Search among crystals of four elements for a given elastic constant C33

Question: which of the 8 crystals of four elements has an elastic constant C33 of 89.71 GPa, within 5.00 GPa? The elastic constant C33 is calculated with PBE in VASP 6.6.1, one candidate at a time.

For each candidate, the mean nearest-neighbour distance is already available from earlier calculations:

```json
[
  {"candidate": "KTaAg2S4", "structure": "I-42m", "mean nearest-neighbour distance (Å)": 2.4786},
  {"candidate": "BaZnNF", "structure": "P4/nmm", "mean nearest-neighbour distance (Å)": 2.3904},
  {"candidate": "NaCaLaCl6", "structure": "P312", "mean nearest-neighbour distance (Å)": 2.7971},
  {"candidate": "Zn5Te2SeS2", "structure": "I-4m2", "mean nearest-neighbour distance (Å)": 2.4850},
  {"candidate": "Zr2SiSnO8", "structure": "I-4m2", "mean nearest-neighbour distance (Å)": 1.8568},
  {"candidate": "BaZn2TeC", "structure": "P3m1", "mean nearest-neighbour distance (Å)": 2.4304},
  {"candidate": "BeCd2Te2Se", "structure": "P3m1", "mean nearest-neighbour distance (Å)": 2.5520},
  {"candidate": "RbNaHI", "structure": "P4mm", "mean nearest-neighbour distance (Å)": 2.6850}
]
```

Trend for crystals of four elements from earlier results: larger mean nearest-neighbour distance, mostly lower elastic constant C33. The candidates are chosen accordingly.

For RbNaHI, the first candidate, the elastic constant C33 is 24.57 GPa. Below the target, so the choice moves to a smaller mean nearest-neighbour distance. BeCd2Te2Se (2.5520 Å) gives 88.83 GPa. The result matches the target 89.71 GPa, so this is the crystal looked for. The search stops after two runs.